**Finding the pressure that sets the lattice parameter c of Al2GaB3N6 (Amm2)**

Which pressure gives Al2GaB3N6 (Amm2) a lattice parameter c of 14.974 Å, within 0.003 Å? Runs with PET-OMAD-S+D3(BJ) in UPET are used to find it. Runs are available only at 0, 1, 2, 3 and 4 GPa.

The first setting is 3 GPa. It gives 14.951 Å.
So far the result is too low. Because pressure usually shortens the lattice parameters, the search moved to 2 GPa. That run gave 14.961 Å.
The last two runs, joined by a straight line, point to about 0.7 GPa. The next run is at 1 GPa, the nearest setting. It gives 14.974 Å.
The search finished after three runs. The last result is within the tolerance.